Searching among crystals of space group P3m1 for a given minimum direct gap

The goal is a crystal with a minimum direct gap of 1.6 eV, within 0.1 eV, from among 9 crystals of space group P3m1. Each candidate is computed separately using r2SCAN+D3(BJ)-ATM in the unnamed code.

Earlier calculations give the volume per atom for every candidate. The values are as follows.

```
candidate   volume per atom (Å³)
AlInSbAs                    28.5
Ga2Tl2Se3S                  27.0
AlGaInP3                    21.9
HfSeS                       24.0
Cd4SeS3                     25.9
Ga3InTeSe3                  27.4
Al2GaAs3                    22.6
Al2SbAs                     25.8
Si5SnC6                     11.2
```

The choice is guided by earlier results for crystals of space group P3m1. In these, a larger volume per atom mostly accompanies a smaller minimum direct gap.

Ga3InTeSe3 is calculated first and gives a minimum direct gap of 0.8 eV.

The value lies below the target. Next comes AlGaInP3, which has a smaller volume per atom, namely 21.9 Å³, and gives 1.6 eV.

The target was 1.6 eV. This crystal meets it within the tolerance, so the search stops here.